### Search across crystals of space group P-43m for a given volume per atom

Among 10 crystals of space group P-43m, we look for one whose volume per atom lies within 0.70 Å³ of 22.16 Å³. The calculations use VASP at the PBE level, one candidate at a time. For all candidates, the mean atomic mass is available in advance:

```
candidate,mean atomic mass (u)
MgZn3O4,35.6
MoSi7,36.6
Mn3GeO4,37.7
SbP3S4,42.9
SiF7,20.1
B4N3,12.2
SbS4,50.0
ZrTa3N4,86.3
HgTe,164.1
Hf3SnS4,97.8
```

The search draws on a trend seen in earlier results for crystals of space group P-43m, where a higher mean atomic mass mostly comes with a larger volume per atom.

1. The search starts with HgTe. Its volume per atom comes out at 29.14 Å³.
2. Since the value is too high, Hf3SnS4 is tried next because of its lower mean atomic mass of 97.8 u. Its result is 22.04 Å³.

This is the crystal the search was looking for, so it ends here.